### Searching crystals that contain tellurium for a target density

Out of 11 crystals that contain tellurium, we want one whose density comes to 4.2 g/cm³, with a tolerance of 0.1 g/cm³. The density is computed with PW91 in VASP 6.6.1, one candidate after another. For every candidate, the mean atomic mass is known beforehand and listed here.

```
candidate,structure,mean atomic mass (u)
CaTe,rock salt,84
MoTeS,F-43m,85
Zn4SnTe4Se,P4mm,97
SrTe,rock salt,108
ZnTe,zinc blende,96
Na2Te,antifluorite,58
PbBi2Te4,I-4m2,162
Li3GaPbTe4,P-43m,90
BaTe,rock salt,132
SiTeS,I2_12_12_1,63
Sc2GeTe4,I-4m2,96
```

Among crystals that contain tellurium, a higher mean atomic mass mostly goes with a higher density, according to earlier results. That helps us decide which candidate to try.

The search begins with ZnTe. Its density is 5.4 g/cm³.

The value is above the target, so we go to a lower mean atomic mass. SiTeS, with 63 u, gives 3.5 g/cm³.

A linear estimate from the last two results points to a mean atomic mass of roughly 75 u. The closest candidate left is CaTe, at 84 u, which gives 4.3 g/cm³.

This is the crystal we were looking for, so the search stops here.